The question is which pressure gives AlBAsN (Pmm2) a lattice parameter b of 3.53 Å, within 0.01 Å. It was answered by calculations with LDA in CP2K 2026.2. Bear in mind that we can only look at 0, 4, 8 and 12 GPa, since those are the settings for which runs can be done here.

A first calculation at 12 GPa yields 3.47 Å.

The value so far is too low. Since pressure usually shortens the lattice parameters, the next setting to try is 4 GPa, which gives 3.51 Å.

A straight line through the last two runs reaches the target at about 0.0 GPa. The nearest available setting is 0 GPa, which gives 3.53 Å.

The search is finished: the result lies within the tolerance, reached in three runs.